Using PBE as run in VASP 6.6.1, calculations are performed for Sr2ZrRuO6 (P4/mmm) at several values of the pressure until its density lies within 0.010 g/cm³ of 5.795 g/cm³. Runs can be carried out only at 0, 2, 4 and 8 GPa, so the answer has to be found among these settings.

At 8 GPa, the first run gives a value of 5.963 g/cm³. Pressure raises the density, as is known from physics. With the current value too high, this fixes the side on which the next setting lies, and 2 GPa was therefore run. Its result was 5.752 g/cm³.

A straight line through the last two results reaches the target at about 3.2 GPa. The nearest available setting is 4 GPa, which gives 5.822 g/cm³. No available setting meets the target. The neighbouring settings 2 GPa and 4 GPa give results on either side of 5.795 g/cm³, but both lie outside the tolerance. Of the two, 4 GPa comes closer, with 5.822 g/cm³, and a linear interpolation between them places the target at about 3.2 GPa.